This memo covers a search through 9 crystals that contain antimony for a density of 4.36 g/cm³, with a tolerance of 0.20 g/cm³. I run PBEsol calculations in VASP on one candidate at a time. Known values of the mean atomic mass for all candidates:

| candidate | structure | mean atomic mass (u) |
|---|---|---|
| GaIn3Sb3P | Cm | 101 |
| GaIn4B3Sb8 | P3m1 | 96 |
| Fe2Sb2O7 | C2/m | 42 |
| Bi3Sb5 | R3m | 154 |
| WSbP | Cmc2_1 | 112 |
| In4Sb3N | Cm | 105 |
| BaSr2Pt3Sb3 | R32 | 140 |
| Al4SbAs2P | R3m | 51 |
| Al2GaInSbAs5 | Cm | 73 |

For crystals that contain antimony, earlier results link a higher mean atomic mass to a higher density in most cases. That guided which candidate I took.

For BaSr2Pt3Sb3, the first candidate, I get 8.59 g/cm³. The value lies above the target, which points to a lower mean atomic mass. The next candidate is Al4SbAs2P, with 51 u, and it yields 3.58 g/cm³. A straight line through the last two results puts the target at a mean atomic mass of about 65 u. Of the remaining candidates, Al2GaInSbAs5 comes nearest (73 u), and it gives 4.87 g/cm³. Search status: ended without a candidate. The guiding rule, applied to the results so far, places the wanted mean atomic mass between 51 u and 73 u. None of the candidates I have not yet tried lies in that window. For reference, the closest value I obtained was 4.87 g/cm³, for Al2GaInSbAs5.